## Finding the biaxial strain in the (001) plane that gives Al10Ni3Rh2 (P4/mmm) a target mean nearest-neighbour distance

The aim is to find the biaxial strain in the (001) plane at which Al10Ni3Rh2 (P4/mmm) has a mean nearest-neighbour distance of 2.5091 Å (tolerance 0.0030 Å). Calculations were run with PET-OMat-S in UPET. The available settings are limited to 0, +1.5, +3 and +4.5 %.

Starting at 0 %, the value obtained is 2.4907 Å.
The current value is too low, and stretching a crystal usually moves its atoms apart. The search therefore continued with +1.5 %, which produced 2.5096 Å.
This is within the tolerance of the target, so the search ends here.
By interpolation, the value of exactly 2.5091 Å corresponds to roughly +1.46 %.